At which pressure does CoPt (WC type) reach a lattice parameter c of 4.1915 Å, within 0.0020 Å? We determine this by PBEsol calculations with VASP 6.6.1. For this question, only the settings 0, 2, 4, 6 and 8 GPa are open to us in the runs.

Run 1 is made at 0 GPa. Result: 4.2022 Å. Known from physics: pressure usually shortens the lattice parameters. With the current value too high, the search moves to 4 GPa and obtains 4.1803 Å.

A straight line through the two latest points gives about 2.0 GPa. We run the nearest available setting, 2 GPa, and get 4.1911 Å. This lies within the tolerance around the target of 4.1915 Å, so the search ends after three runs.